## Finding a crystal with a given formation energy among crystals of space group P-3m1

Which of 16 crystals of space group P-3m1 has a formation energy of −0.91 eV/atom, within 0.10 eV/atom? The formation energy is calculated for one candidate at a time with r2SCAN in the unnamed code. From earlier calculations, the mean nearest-neighbour distance of every candidate is already known:

```
candidate   mean nearest-neighbour distance (Å)
Al3Ag                                     2.826
Zn2NiO3                                   2.113
Ag2GePbO4                                 2.113
Zr2PC                                     2.444
CaLa3Sn2                                  3.334
Zr2SiN3                                   2.099
In2O3                                     2.156
Mg3ZrSn2O9                                2.060
Ca2MgO3                                   2.284
Al6Ni3Ag                                  2.471
In3Ag                                     3.054
CrMoP2                                    2.359
YScAl2O6                                  1.920
Ba2CaSn3O9                                2.208
Pt3Si2                                    2.457
MgPb2SeS2                                 2.859
```

The choice is guided by earlier results for crystals of space group P-3m1. In these, the crystals with a larger mean nearest-neighbour distance mostly also have a higher formation energy. Starting with Zr2SiN3, we obtain −1.15 eV/atom. The value is short of the target, so a crystal with a larger mean nearest-neighbour distance comes next. For Ba2CaSn3O9, with 2.208 Å, the result is −2.41 eV/atom. Ba2CaSn3O9 gives a result further from the target, although the rule of thumb suggested otherwise. Other factors besides the mean nearest-neighbour distance play a role. The search continues. To raise the result, we choose a larger mean nearest-neighbour distance. The candidate MgPb2SeS2 (2.859 Å) gives −0.94 eV/atom. This crystal meets the target of −0.91 eV/atom within the tolerance. The search ends here, after three runs.